This section determines the biaxial strain in the (0001) plane for which HfSe2 (CdI2 type) has a band gap of 0.164 eV, with a tolerance of 0.007 eV. The calculations were done with GPAW at the PBE+D3(BJ) level. Calculations are available only at the following settings: -0.8, 0, +0.8 and +1.6 %.

Run 1 at 0 % gives 0.242 eV.

The result exceeds the target. A second run at +1.6 %, needed to establish the direction, yields 0.305 eV.

Since the step increased the deviation, the setting is moved to the other side, to -0.8 %, giving 0.167 eV.

The result is within the tolerance, so no further runs are needed. Total: three runs.